We seek, among 10 crystals of space group Pm-3m, one with a Young's modulus of 125.93 GPa (tolerance 4.00 GPa). Candidates are calculated one by one with PBEsol in VASP. The following table lists the mean nearest-neighbour distance for each candidate, taken from earlier calculations.

| candidate | mean nearest-neighbour distance (Å) |
|---|---|
| Li4H3Cl | 2.24 |
| Cd4SO3 | 2.45 |
| K4H3Cl | 2.95 |
| Na4I3F | 3.09 |
| Ce3InO | 2.61 |
| Nb4CN3 | 2.20 |
| Na4H3Cl | 2.58 |
| Na4IF3 | 2.71 |
| Ba4S3O | 3.09 |
| La3InC | 2.80 |

We are guided by earlier results for crystals of space group Pm-3m: where the mean nearest-neighbour distance is larger, the Young's modulus is mostly lower.

Starting with K4H3Cl, the calculated Young's modulus is 26.05 GPa. The value is too low. Moving to a smaller mean nearest-neighbour distance, Na4IF3 (2.71 Å) gives 39.48 GPa. The result is too low, so a crystal with a smaller mean nearest-neighbour distance comes next: Na4H3Cl, with a mean nearest-neighbour distance of 2.58 Å. It gives 42.20 GPa. Too low, so Cd4SO3 is tried next, with its smaller mean nearest-neighbour distance of 2.45 Å. Result: 122.79 GPa. This is the crystal we were looking for, so the search ends here.